Ga2TeSe (P3m1): band gap as a function of biaxial strain in the (0001) plane

A search was made for the biaxial strain in the (0001) plane that brought the band gap of Ga2TeSe (P3m1) to 1.16 eV, within 0.06 eV, using calculations with HSE06@PBE in GPAW. These calculations were performed on structures relaxed in advance with PBE+D3(BJ). Only the settings -2.4, -1.2, 0 and +2.4 % were accessible to the calculations.

Starting at +2.4 %, the calculation gave a value of 0.00 eV. Because the opening run sat at an extreme of the range and its result fell short of the target, the search continued from the one side left open. Setting 0 % was tried next and yielded 0.62 eV. Drawing a straight line through the two most recent results gave an estimate of about −2.1 %. At −2.4 %, the nearest setting available, the value was 1.15 eV. The value was within the tolerance, so the search concluded after three runs.